This section describes how I searched for the pressure at which the electron mean free path at 300 K of ScSb (rock salt) equals 33.98 nm within 0.10 nm, with calculations at the r2SCAN level in the unnamed code. Only 0, 1.5, 3 and 6 GPa can be used as settings.

The first run, at 0 GPa, gives 31.17 nm. The value from the first run, taken at an end of the range, was too low. The settings left to try all lie on the same side of it. Of these, 3 GPa is next, with a result of 32.81 nm. A straight line through the last two runs reaches the target at about 5.1 GPa. The nearest available setting is 6 GPa, which gives 33.94 nm. This is within the tolerance of the target, so I stopped the search here.